### Search of crystals of space group Fm-3m that contain oxygen for a given bulk modulus

Target: a bulk modulus of 141.0 GPa within 2.0 GPa, among 9 crystals of space group Fm-3m that contain oxygen. Each candidate is calculated in turn with MACE-MPA-0 in MACE.

Earlier calculations provide the formation energy of every candidate, listed below.

| candidate | formation energy (eV/atom) |
|---|---|
| Ba2TlRuO6 | −1.78 |
| YScAl2O6 | −3.17 |
| Ba2ZrRuO6 | −2.66 |
| Ba2TiRuO6 | −2.57 |
| Rb2TaNbO6 | −2.61 |
| K2ZrRuO6 | −2.03 |
| Ca6SnPbO2 | −1.65 |
| Ba2HfRuO6 | −2.72 |
| Sr2RuSnO6 | −2.07 |

For crystals of space group Fm-3m that contain oxygen, earlier results link a higher formation energy mostly to a lower bulk modulus. The search uses this to choose candidates.

Starting with Ba2TlRuO6 gives 109.7 GPa. This is too low, so a crystal with a lower formation energy comes next: K2ZrRuO6, with −2.03 eV/atom. It gives 141.7 GPa. This crystal meets the target 141.0 GPa within the tolerance and ends the search after two runs.